## Selecting one of the crystals that contain sulfur by its minimum direct gap

The aim is to find, among 12 crystals that contain sulfur, one with a minimum direct gap of 1.86 eV ± 0.08 eV. Candidates are calculated one by one with HSE06 in VASP 6.6.1. Before these calculations, all structures had been relaxed with r2SCAN.

We already have the mean atomic mass for every candidate, as follows.

```
candidate          mean atomic mass (u)
Zn3HgSe2S2 (P3m1)                    77
Ga2Se2S (Imm2)                       66
Ag2HgSnS4 (Ama2)                     83
Cd3SeS2 (P3m1)                       80
In4TeSe2S (Fmm2)                     97
IrSbS (P2_13)                       115
CdSO4 (Cmcm)                         35
Cd4Se3S (P-43m)                      90
GaInAu2S4 (I-42m)                    88
RuS2 (Pa-3)                          55
Pb8SeS7 (P2/m)                      123
Cd4TeSe2S (P3m1)                     96
```

Among crystals that contain sulfur, earlier results link a higher mean atomic mass to a smaller minimum direct gap in most cases. We use this to choose. A first calculation on Cd3SeS2 gives 1.71 eV. The value is below the target, so we pick a lower mean atomic mass. Zn3HgSe2S2 has 77 u and gives 1.81 eV. This crystal is the one that was looked for.